The aim is to find the pressure at which MgGeAs2 (I-42d) has a lattice parameter a of 5.9433 Å, within 0.0080 Å. The lattice parameter a is calculated with HSE06 in the unnamed code. The available settings are limited to 0, 1.5, 3 and 4.5 GPa.

A first calculation at 4.5 GPa gives 5.8626 Å. Given that pressure usually shortens the lattice parameters and that the present value is too low, the next run uses 1.5 GPa. Its result is 5.9268 Å. The last step went in the right direction but not far enough, so the next run is at 0 GPa. It gives 5.9667 Å. No setting meets the target. The target lies between the results for the neighbouring settings 0 GPa and 1.5 GPa, but neither is within the tolerance. The closest is 1.5 GPa, with 5.9268 Å. Linear interpolation between the two results reaches 5.9433 Å at about 0.9 GPa.